At which strain along [001] under uniaxial stress does the band gap of AlCuS2 (I-42d) come to 3.741 eV, within 0.001 eV? We answered this with HISS calculations in the unnamed code. Structural relaxation had been done with r2SCAN before these calculations. Only 0, +1, +2 and +3 % are available as settings for the runs.

A first calculation at 0 % yields 3.628 eV. Since the first run used an extreme setting and came out too low, the search could only continue in one direction. +2 % was next and gave 3.738 eV. The step was in the right direction but too short. A run at +3 % gives 3.740 eV. This meets the target within the tolerance. The search required three runs.